Which of 11 crystals of space group R32 has a density of 5.6 g/cm³, within 0.1 g/cm³? We calculate the density for one candidate at a time with MACE-MPA-0+D3(BJ) in MACE. The mean atomic mass is already known for each candidate and is listed below.

| candidate | mean atomic mass (u) |
|---|---|
| AlB5N6 | 13.8 |
| AlInO3 | 38.0 |
| Y2SnPbO6 | 60.0 |
| SrHfAl2O6 | 41.6 |
| AlGaO3 | 28.9 |
| BaGeO3 | 51.6 |
| Al5BN6 | 19.1 |
| SrTiAl2O6 | 28.5 |
| CaTiAl2O6 | 23.8 |
| Y2ZrPbO6 | 57.2 |
| SrZrAl2O6 | 32.9 |

Among crystals of space group R32, earlier results indicate that the mean atomic mass and the density tend to rise together. This is used to guide the choice. The first candidate is CaTiAl2O6, with a density of 4.1 g/cm³. Since the result is below the target, the next candidate should have a higher mean atomic mass. We pick SrHfAl2O6 (41.6 u), which gives 6.7 g/cm³. From a linear estimate based on the last two results, the target lies at a mean atomic mass of about 34.1 u. Among those left, SrZrAl2O6 is nearest (32.9 u) and gives 5.3 g/cm³. A straight line through the last two results puts the target at a mean atomic mass of about 34.8 u. Of the remaining candidates, AlInO3 (38.0 u) comes closest, and it gives 5.9 g/cm³. The search ended without a match. Going by the results so far and the rule that guided the search, the wanted crystal should have a mean atomic mass between 32.9 u and 38.0 u, but none of the untried candidates falls in that range. The closest result was that of SrZrAl2O6, at 5.3 g/cm³.